### Which biaxial strain in the (010) plane brings the band gap of WMoSe3S (Pmn2_1) to a set value

The question is which biaxial strain in the (010) plane gives WMoSe3S (Pmn2_1) a band gap of 0.805 eV, to within 0.005 eV, and it is answered by PBE+D3(BJ) calculations in VASP. Calculations are available only at -1, -0.5, 0, +0.5 and +1 %, so the answer has to be chosen from among these settings.

At -0.5 %, the first run gives a value of 0.790 eV. Since the result is too low and a single point gives no direction, a second run at -1 % is needed. It yields 0.803 eV. That is close enough to the target, and the search is complete after two runs.